**Searching crystals that contain zinc for a target effective hole mass**

Which of 11 crystals that contain zinc has an effective hole mass of 0.15 mₑ, within 0.02 mₑ? We calculate the effective hole mass one candidate at a time with r2SCAN in VASP. From earlier calculations, the minimum direct gap of every candidate is already known:

```
candidate,structure,minimum direct gap (eV)
Mg3Zn3Te5S,P3m1,1.9
ZnCdHgSe3,Cm,0.6
ZnSiSbAs,I2_12_12_1,0.7
ZnCd4Te5,R3m,1.1
HfZnN2,R-3m,3.1
Zn4TeSeS2,Cm,1.4
MgZn2Hg2S5,Imm2,1.4
Zn5TeS4,I-4m2,1.7
Zn7SeS6,Imm2,2.4
Mg3ZnS4,P3m1,3.3
Zn5SeS4,Imm2,2.4
```

Guiding the search is a trend seen earlier in crystals that contain zinc, whose members with a larger minimum direct gap mostly show a larger effective hole mass.

1. The first candidate is ZnCd4Te5, with an effective hole mass of 0.22 mₑ.
2. The value lies above the target. Next is ZnSiSbAs, whose minimum direct gap of 0.7 eV is smaller, and it gives 0.16 mₑ.

The search is therefore over: this crystal meets 0.15 mₑ.